We searched 16 crystals of space group Cmmm for one with a shear modulus of 88 GPa, within 5 GPa. Each candidate was calculated in turn with MACE-MPA-0+D3(BJ) in MACE 0.3.16. We list below the volume per atom of each candidate. The values come from earlier calculations.

```
candidate   volume per atom (Å³)
SnTeO4                     13.55
HfGeO4                     11.02
Ba2SrSn3O9                 14.11
ScTaO4                     11.97
HfTeO4                     13.47
Sc3InN4                    11.46
TaSbO4                     13.84
HfSiGe2O8                   9.77
Ba2I2O                     34.51
SiGe2SnO8                   9.78
Al2TeO6                     9.89
GeTeO4                     12.04
SrCaHf2O6                  13.35
Sc3AlN4                    10.51
KLiTa2O6                   12.43
K2PtI2Br2                  36.34
```

Earlier results for crystals of space group Cmmm show that those with a larger volume per atom mostly have a lower shear modulus. We used this to guide the choice.

K2PtI2Br2 was calculated first. It gives 8 GPa. To raise the result, we chose Ba2SrSn3O9, whose volume per atom is smaller (14.11 Å³). This gives 86 GPa. This is the crystal that was sought.